Finding the biaxial strain in the (0001) plane that gives WPb2 (P6_222) a chosen volume per atom

My aim was to find the biaxial strain in the (0001) plane for which the volume per atom of WPb2 (P6_222) comes to 22.065 Å³ with an accuracy of 0.050 Å³. I did this with PBEsol in VASP. I could only run the calculations at -2, -1, 0, +1 and +2 %.

I began with a run at 0 %, which gave 21.666 Å³. Because stretching a crystal usually gives it more volume, and my value was too low, I tried +1 % next and obtained 21.920 Å³.

The straight line through the two most recent points meets the target at about +1.6 %, so I chose +2 % as the nearest possible setting. This gave 22.181 Å³. Neither +1 % nor +2 % gives a result within the tolerance of the target, although the target of 22.065 Å³ lies between their results and the two settings are neighbours. The best I could get was 22.181 Å³ with +2 %. A straight line between the two results reaches the target at roughly +1.6 %.